# Finding the biaxial strain in the (010) plane that gives BN (Fmm2) the wanted mean nearest-neighbour distance

We want to find the biaxial strain in the (010) plane at which BN (Fmm2) has a mean nearest-neighbour distance of 1.4295 Å, within 0.0010 Å. The runs are done with LDA in ABINIT 10.8.3. Keep in mind that calculations are available only at -1, -0.5, 0, +0.5 and +1 %, so the answer has to be one of these settings.

The first run, at 0 %, gives 1.4366 Å.

So far the result is too high. Recall that stretching a crystal usually moves its atoms apart. Following that, we try -0.5 % next and obtain 1.4294 Å.

This meets the target of 1.4295 Å within the tolerance, so no further runs are needed.